This search looks for the biaxial strain in the (110) plane at which the density of MgAuPd6 (P4/mmm) equals 11.26 g/cm³, with a tolerance of 0.03 g/cm³. The calculations are done with PBEsol in VASP 6.6.1. Only the settings 0, +1.5, +3 and +4.5 % can be computed.

The first run, at 0 %, gives 11.91 g/cm³. The current result is too high, and stretching a crystal usually lowers its density. This points to +1.5 % as the next setting. The run there gives 11.71 g/cm³.

A linear estimate from the last two results puts the target near +4.9 %. The closest setting available, +4.5 %, gives 11.27 g/cm³. The search ends here, after three runs. The result is within the tolerance.